## Target maximum zone-centre phonon frequency without LO shift in crystals that contain antimony

The question is which of 14 crystals that contain antimony has a maximum zone-centre phonon frequency without LO shift of 221.08 cm⁻¹, within 10.00 cm⁻¹. The maximum zone-centre phonon frequency without LO shift is calculated with rVV10 in the unnamed plane-wave code, one candidate after the other. Earlier calculations give the mean nearest-neighbour distance of every candidate. The values are listed below.

```
candidate            mean nearest-neighbour distance (Å)
NbSbSe4 (P-6m2)                                    2.755
GeBiSbTe4 (R3m)                                    3.058
BiSbTeSe2 (R3m)                                    2.966
Ga3GeSbSe7 (P3m1)                                  2.688
In2Bi2Sb2Te9 (C2/m)                                3.058
Sb3As (Cm)                                         2.780
SbAsTe3 (C2/m)                                     2.963
In2GeSb2Te7 (P3m1)                                 3.026
Sb2P2S3 (R-3m)                                     2.671
CdSb4Te7 (P-3m1)                                   3.078
GeSb2Te3Se (R3m)                                   2.972
ScSbTe2Se (R3m)                                    2.892
SnBiSbTe4 (R3m)                                    3.143
AlB2SbN2 (Cm)                                      1.666
```

For crystals that contain antimony, earlier results link the two properties. Those with a larger mean nearest-neighbour distance mostly have a lower maximum zone-centre phonon frequency without LO shift. The next candidate is chosen on this basis.

The first candidate is Sb3As. Its maximum zone-centre phonon frequency without LO shift comes out as 185.33 cm⁻¹. The result is below the target. Next is Ga3GeSbSe7, whose mean nearest-neighbour distance is smaller, at 2.688 Å. It gives 215.65 cm⁻¹. This crystal meets the target of 221.08 cm⁻¹. The search ends here.